**Looking through crystals of space group Pm that contain germanium for a target formation energy**

This search goes through 9 crystals of space group Pm that contain germanium, calculating one formation energy at a time with revPBE in SIESTA, until one comes within 0.01 eV/atom of -0.58 eV/atom.

The table below collects the mean nearest-neighbour distance of the candidates, taken from earlier calculations.

| candidate | mean nearest-neighbour distance (Å) |
|---|---|
| Ir4Si3Ge | 2.452 |
| Co3PtSi3Ge | 2.332 |
| Pt4Si3Ge | 2.467 |
| Co3NiSi3Ge | 2.308 |
| Co3PdSi3Ge | 2.331 |
| Co3PdSi2Ge2 | 2.342 |
| ZrHf3Si2Ge2 | 2.641 |
| PdIr3Si3Ge | 2.437 |
| ZrTi3Si2Ge2 | 2.574 |

In earlier results for crystals of space group Pm that contain germanium, the mean nearest-neighbour distance and the formation energy mostly move in opposite directions, so a larger mean nearest-neighbour distance points to a lower formation energy. This guides the choice.

First, we calculate Ir4Si3Ge. The result is -0.56 eV/atom.

That is too high. Moving to a larger mean nearest-neighbour distance, we take Pt4Si3Ge, whose mean nearest-neighbour distance is 2.467 Å. Its result is -0.58 eV/atom.

This crystal is the one we were looking for, so the search ends after two runs.